The task is to find the pressure that brings the density of ZnCu2GeSe4 (I-42m) to 5.827 g/cm³ within 0.007 g/cm³. I use LDA in CP2K for each run. Only the following settings can be computed: 0, 0.5, 1 and 2 GPa.

At 0 GPa I obtain 5.758 g/cm³. With the value too low, I use the fact that pressure raises the density and pick 1 GPa next. This gives 5.832 g/cm³. With 5.832 g/cm³ at 1 GPa, the target of 5.827 g/cm³ is reached, after two runs in total.